## Minimum direct gap across crystals of space group R-3m: search for a target value

Which of 15 crystals of space group R-3m has a minimum direct gap of 1.74 eV, within 0.10 eV? We calculate the minimum direct gap for one candidate at a time with HSE06@PBE in GPAW. Before these calculations, we relax all crystal structures with PBEsol.

Below, each candidate appears with its known mean atomic mass.

| candidate | mean atomic mass (u) |
|---|---|
| GaAlN2 | 31 |
| LaAgF4 | 54 |
| KSbO2 | 48 |
| BaBeTe2 | 100 |
| RbTlO2 | 80 |
| Sr2BN2Cl | 42 |
| AlAgO2 | 42 |
| RbKSn2O3 | 59 |
| NaInCl4 | 47 |
| CaSnN2 | 47 |
| LiInO2 | 38 |
| SrZrN2 | 52 |
| Cs2HgS2O6 | 57 |
| K4BeSb2 | 58 |
| CaGeN2 | 35 |

Among crystals of space group R-3m, a higher mean atomic mass mostly goes with a smaller minimum direct gap, according to earlier results. The search uses this to choose among the candidates.

A calculation on LiInO2 opens the search and returns 4.00 eV.

Too high, so we turn to RbTlO2, whose mean atomic mass of 80 u is higher. It gives 2.19 eV.

To bring the result down toward the target, we choose a higher mean atomic mass: BaBeTe2 with 100 u, giving 1.67 eV.

With this result, the crystal matches the target, and the search finishes.